The task is to find which of 11 crystals that contain indium has a formation energy of −3.32 eV/atom, within 0.10 eV/atom. We calculate the formation energy one candidate at a time with LDA in VASP 6.6.1.

The following table gives the volume per atom of the candidates, taken from earlier calculations.

```
candidate           volume per atom (Å³)
AlIn5Sb6 (Pm)                       32.9
AlInAsP (Pmm2)                      23.5
YSc2In2N5 (R3m)                     12.1
Sc3InO6 (Cm)                        11.9
Ga2InSbAs2 (P3m1)                   25.8
InPb2SbO6 (P4/mmm)                  13.4
In2CdGeO6 (P-6m2)                   12.7
Al3In3Sb2N4 (P3m1)                  17.4
Al2InBSb4 (R3m)                     27.2
In2PN (P-4m2)                       19.5
YScAlInO6 (R3)                      11.4
```

Earlier results for crystals that contain indium show that a larger volume per atom mostly goes with a higher formation energy. This guides the choice of the next candidate.

1. Starting with InPb2SbO6, we obtain −1.58 eV/atom.
2. Above target. Next comes Sc3InO6, with a smaller volume per atom (11.9 Å³), and the result is −3.37 eV/atom.

This crystal meets the target of −3.32 eV/atom, so the search ends after two runs.